Exercise: screening crystals of three elements by band gap

We look for a crystal with a band gap of 3.570 eV, give or take 0.100 eV, among 11 crystals of three elements. The calculations use SCAN in GPAW and are done for one candidate at a time. The atomic positions and cell shapes come from an earlier relaxation with r2SCAN. To guide the search, we use the mean atomic mass of each candidate, which is already available:

<table>
<tr><th>candidate</th><th>structure</th><th>mean atomic mass (u)</th></tr>
<tr><td>ZnBeS2</td><td>P-4m2</td><td>34.63</td></tr>
<tr><td>Ga4CoIr3</td><td>Im-3m</td><td>114.31</td></tr>
<tr><td>HgCdTe2</td><td>P3m1</td><td>142.05</td></tr>
<tr><td>TaSiC2</td><td>Pm</td><td>58.26</td></tr>
<tr><td>CdPtSi</td><td>half-Heusler</td><td>111.86</td></tr>
<tr><td>HfSi3O8</td><td>Fmm2</td><td>32.56</td></tr>
<tr><td>MgGe3O7</td><td>C2</td><td>32.20</td></tr>
<tr><td>Ga8As5P3</td><td>Amm2</td><td>64.08</td></tr>
<tr><td>Lu2H2C</td><td>I-4m2</td><td>72.79</td></tr>
<tr><td>Hf3TiO8</td><td>Amm2</td><td>59.28</td></tr>
<tr><td>Cu2TeS</td><td>I-42d</td><td>71.69</td></tr>
</table>

Earlier calculations on crystals of three elements show that the band gap mostly decreases as the mean atomic mass increases. This rule, which we apply only to crystals of three elements, guides the choice.

Our first choice is Ga8As5P3, which gives 1.298 eV.

The value falls short, which points to a crystal with a lower mean atomic mass. For MgGe3O7 (mean atomic mass 32.20 u) the calculation yields 3.477 eV.

This is the crystal we were looking for, so the search ends after two runs.